## Finding the pressure at which SiO2 (P3_221) reaches a target basal-plane lattice thermal conductivity at 300 K

In this protocol the pressure is varied until the basal-plane lattice thermal conductivity at 300 K of SiO2 (P3_221), calculated with PBEsol in the unnamed code, matches 8.86 W/(m K) within 0.20 W/(m K). Only the settings 0, 4, 8 and 12 GPa are admissible in the runs, which means that the search proceeds over these values alone.

The first run, at 0 GPa, gives 4.00 W/(m K).

The extreme setting used in the first run produced a value that was too low, which leaves only one side of the range open. The run with 8 GPa follows and gives 8.07 W/(m K).

The change moved the value toward the target without reaching it. The next run is therefore made further on, at 12 GPa, and yields 8.97 W/(m K).

The result therefore agrees with the target of 8.86 W/(m K) within the tolerance, and no further runs are needed.

From interpolation between the runs, a value of exactly 8.86 W/(m K) corresponds to a setting of about 11.51 GPa.

For reference, all runs are summarized below in the order in which they were made.

| pressure (GPa) | basal-plane lattice thermal conductivity at 300 K (W/(m K)) |
|---|---|
| 0 | 4.00 |
| 8 | 8.07 |
| 12 | 8.97 |